The aim was to find the pressure at which the lattice parameter a of AuSbSeS (R3m) came to 3.951 Å, within 0.010 Å. The runs used PBEsol in VASP. Only a fixed set of settings was available for the simulations: 0, 1, 2, 3 and 4 GPa.

The initial run was made at 0 GPa and gave 4.148 Å. The value so far was too high. Since pressure usually shortens the lattice parameters, the next run used 1 GPa, which gave 4.080 Å. A straight line through the last two runs reached the target at about 2.9 GPa. The nearest available setting was 3 GPa, which gave 3.948 Å. This matched 3.951 Å closely enough, and the search was complete.